Target: a strain normal to the plane of −0.916 % for K3Li3AsP (R3m), within 0.100 %, reached by adjusting the biaxial strain in the (11-20) plane. Method: PBE, in VASP. Calculations are available only at the following settings: -1.5, -0.75, +0.75 and +1.5 %.

The first run, at −0.75 %, gives 0.478 %. Because a crystal that is stretched in a plane usually gets thinner across it, a result that is too high tells us which side to search next. The protocol takes +0.75 % and obtains −0.499 %. Assuming a straight-line dependence through the last two runs, the target would be met at about +1.39 %. At +1.5 %, the nearest available setting, the result is −0.969 %. With this the target of −0.916 % is met within the tolerance, and the search is complete.